Worked exercise: from a list of 13 crystals that contain aluminium, identify one with a shear modulus of 70.13 GPa, give or take 2.00 GPa. The calculations use PET-OMat-S in UPET 0.3.1 and are done one by one.

Earlier calculations have provided the formation energy for every candidate. These are collected in the following table.

| candidate | formation energy (eV/atom) |
|---|---|
| Ti2AlGa (Cmmm) | -0.44 |
| TiTaAlW (P4mm) | -0.23 |
| Sc5Al3N8 (C2/m) | -1.62 |
| Al2CoNi (P2_1) | -0.52 |
| Al2Co2Cu (R-3m) | 0.02 |
| Al2GaIn3N6 (P31m) | -0.45 |
| ZrHfTiAlN (Amm2) | -0.99 |
| Al3In2SbAs4 (R3m) | -0.30 |
| Nb8AlNi2Si (P422) | -0.26 |
| Al2GaAs3 (P-3m1) | -0.13 |
| AlGaCu (half-Heusler) | -0.14 |
| Al3SbAs2 (Imm2) | -0.35 |
| Al2InAsP2 (I-4m2) | -0.44 |

Among crystals that contain aluminium, a higher formation energy has mostly gone with a lower shear modulus in earlier results, and this guides which candidate to try.

1. Starting with Al3In2SbAs4, the calculation gives 29.60 GPa.
2. Since the value is too low, we choose ZrHfTiAlN, with a lower formation energy of -0.99 eV/atom, and obtain 85.45 GPa.
3. Too high, so a higher formation energy is wanted. We take Al2CoNi (-0.52 eV/atom), which yields 70.70 GPa.

This crystal is therefore the one we wanted, found after three runs.